Among 11 crystals of three elements, one with a bulk modulus of 117.6 GPa within 8.0 GPa is searched for. Each candidate is calculated in turn with MACE-MPA-0 using MACE 0.3.16. From previous calculations, the volume per atom is available for each candidate. These values are given below.

| candidate | structure | volume per atom (Å³) |
|---|---|---|
| GeSnS4 | I-4 | 27.285 |
| NbCrN2 | P4/mmm | 10.028 |
| Al2B3As5 | C2 | 17.331 |
| HfNb5N6 | P-6m2 | 10.959 |
| Cu2SeO | P-4m2 | 15.364 |
| Y2AgO4 | I4/mmm | 13.679 |
| CdSnN2 | R3m | 16.269 |
| Zr4CN3 | Pmmm | 12.388 |
| Na2Sn5Bi | I4/mmm | 27.195 |
| CoCu2Ag | C2/m | 13.366 |
| LaNiPd4 | Cmmm | 18.172 |

For crystals of three elements, earlier calculations indicate that the bulk modulus is mostly lower where the volume per atom is larger. Candidates are selected with this in mind.

The first candidate is HfNb5N6, with a bulk modulus of 343.0 GPa. Since the value is too high, Na2Sn5Bi is calculated next for its larger volume per atom of 27.195 Å³. The result is 38.8 GPa. The result is too low. Al2B3As5, whose volume per atom is smaller at 17.331 Å³, follows and gives 83.3 GPa. Since the value is too low, CdSnN2 is calculated next for its smaller volume per atom of 16.269 Å³. The result is 121.6 GPa. The crystal sought is thus identified after four runs.